### Selecting among crystals of space group P3m1 by mean nearest-neighbour distance

We search 14 crystals of space group P3m1 for one with a mean nearest-neighbour distance of 2.43 Å. A deviation of up to 0.03 Å is accepted. Each candidate is calculated in turn with PET-OMat-S in UPET. The following table gives one known value per candidate, the mean atomic mass.

| candidate | mean atomic mass (u) |
|---|---|
| Al5Ga5As2C6 | 39.19 |
| Ga2B3SbN6 | 31.47 |
| Li18Si5Ge3 | 18.59 |
| CdPbS2 | 95.93 |
| Ga3AsN4 | 42.51 |
| Ni2Ru2SiGe | 70.04 |
| Si4GeSn2C5 | 40.20 |
| CdPb2SeS2 | 111.65 |
| Mg2Zn2TeS3 | 50.39 |
| Al2BAs2P | 40.93 |
| Al2GaInN4 | 36.82 |
| MgCd7Se8 | 90.18 |
| Ni4Cu5Sn3 | 75.72 |
| Ga3AlN4 | 36.52 |

Earlier results for crystals of space group P3m1 show a pattern. Those with a higher mean atomic mass mostly have a larger mean nearest-neighbour distance. This guides our choice among them.

The first candidate is Ni4Cu5Sn3. Its mean nearest-neighbour distance comes out at 2.59 Å. The result is too high. The search moves to a lower mean atomic mass. The next candidate is Ni2Ru2SiGe, at 70.04 u. It yields 2.45 Å. This crystal meets the target within the tolerance. No further candidates are needed.